The task is to find the strain along [11-20] under uniaxial stress at which HfNbN2 (P-6m2) has a density of 11.162 g/cm³, within 0.009 g/cm³, using PBE in CP2K. Calculations are available only at -1, 0, +1 and +2 %.

At 0 %, the first run gives 11.101 g/cm³.

−1 % comes next and gives 11.161 g/cm³. It was chosen because the value so far is too low and stretching a crystal usually lowers its density. That is close enough to 11.162 g/cm³. The search needed two runs in all.